## Biaxial strain in its plane at which MoSe2 (single layer) attains the wanted ionisation energy

For MoSe2 (single layer), the biaxial strain in its plane giving an ionisation energy of 5.670 eV within 0.009 eV is located with LDA calculations in GPAW. Calculations can be carried out only at -2, -1, 0, +1 and +2 %.

At 0 %, a value of 5.572 eV is obtained. This is too low, and the direction is not yet known, so a second run is made at −1 %. It gives 5.527 eV.

A linear estimate from the last two runs puts the target near +2.2 %. At +2 %, the closest setting available, 5.671 eV is obtained. This is within the tolerance, and the search ends.